# A search among crystals that contain oxygen for a given refractive index

We search 8 crystals that contain oxygen for a refractive index of 1.5. The tolerance is 0.1. Candidates are calculated one after the other with LDA in Quantum ESPRESSO. All geometries had been optimized with PBEsol before this work. The table lists the minimum direct gap of each candidate, taken from earlier calculations.

| candidate | minimum direct gap (eV) |
|---|---|
| NaSbO3 (R-3) | 2.87 |
| MgZnO2 (P4/mmm) | 2.87 |
| ZrO2 (P4_2/mnm) | 3.55 |
| HfSnO4 (Cmmm) | 2.27 |
| NaCNO (R3m) | 4.36 |
| BeO (P4_2/mnm) | 7.20 |
| AlAsO4 (I-4) | 4.34 |
| BaSb2O6 (P-31m) | 3.11 |

For crystals that contain oxygen, minimum direct gap and refractive index mostly move in opposite directions in earlier results. A larger minimum direct gap therefore suggests a lower refractive index. The search begins with HfSnO4, which gives 2.1. Too high, so a crystal with a larger minimum direct gap is tried: AlAsO4, at 4.34 eV, which gives 1.6. This crystal is the one sought, and the search stops.